To find which of 9 crystals of space group P1 has a density of 4.894 g/cm³ within 0.090 g/cm³, candidates are calculated one at a time with PBE in the unnamed code.

The candidates and their known mean atomic mass are as follows:

\begin{tabular}{lr}
\hline
candidate & mean atomic mass (u) \\
\hline
HfSi4PbN8 & 43.58 \\
La12Mg2InPb & 127.35 \\
AlGa5Sb2As4 & 76.57 \\
Al4Ga4SiGe3O20 & 29.77 \\
Si3GeN4O2 & 24.49 \\
SiGe3Sn4N8 & 52.05 \\
Al3Ga2InN6 & 34.94 \\
CrW4MoN6 & 80.61 \\
ScAlGa6O12 & 34.11 \\
\hline
\end{tabular}

The choice is guided by a trend seen in earlier results for crystals of space group P1: those with a higher mean atomic mass mostly show a higher density.

1. The first candidate is Si3GeN4O2, with a density of 3.198 g/cm³.
2. That is too low, so a crystal with a higher mean atomic mass comes next: HfSi4PbN8, whose mean atomic mass is 43.58 u. It gives 6.297 g/cm³.
3. On a straight line through the two latest results, the target corresponds to a mean atomic mass near 34.94 u. Next is Al3Ga2InN6, the closest of those left at 34.94 u. It gives 4.917 g/cm³.

With this result the target is met, and the search among the crystals is complete.